Among 9 crystals of space group R-3m, we seek a volume per atom of 10.74 Å³, within 0.60 Å³. Each trial is one PBEsol calculation in Quantum ESPRESSO.

Each candidate's mean atomic mass is available from the start:

| candidate | mean atomic mass (u) |
|---|---|
| In | 115 |
| NiGe | 66 |
| CoCuPt2 | 128 |
| TiNb3Al4Ru8 | 78 |
| ZnPbTe2 | 132 |
| Co5Cu3 | 61 |
| CoPtSi4 | 61 |
| Ta4Nb3C7 | 78 |
| LiVO2 | 22 |

Earlier results for crystals of space group R-3m show that a higher mean atomic mass mostly goes with a larger volume per atom. This guides the choice.

The search begins with In, giving 26.12 Å³.

Too high, so the next pick has a lower mean atomic mass: LiVO2, 22 u, giving 8.20 Å³.

Since the value is too low, Co5Cu3 follows, its mean atomic mass being higher at 61 u. It yields 10.74 Å³.

This crystal meets the tolerance and ends the search.